Searching crystals of space group P3m1 for a crystal with the wanted minimum direct gap

The question is which of 9 crystals of space group P3m1 has a minimum direct gap of 1.76 eV, within 0.05 eV. I calculate the minimum direct gap with PW91 in GPAW 26.7.0, one candidate at a time. The structures come from an earlier relaxation with PBEsol, not with the method used here. Each candidate's mean atomic mass, already known beforehand, is in the table below.

\begin{tabular}{lr}
\hline
candidate & mean atomic mass (u) \\
\hline
Mg3Zn5SeS7 & 43.95 \\
Zn6Te2SeS3 & 68.55 \\
Zr2SiGeO8 & 34.26 \\
Mg2HgTe2Se & 97.23 \\
Ga2InP3 & 57.86 \\
Mg4TeS3 & 40.12 \\
InBN2 & 38.41 \\
ZnHgS2 & 82.52 \\
AlInP2 & 50.94 \\
\hline
\end{tabular}

Earlier results for crystals of space group P3m1 show that those with a higher mean atomic mass mostly have a smaller minimum direct gap, and I use that to guide the choice.

I start with AlInP2, which gives 1.61 eV. The result falls short, so a crystal with a lower mean atomic mass comes next. For Mg3Zn5SeS7 (43.95 u) I get 1.78 eV. It falls within the tolerance, so this crystal is the one, found after two runs.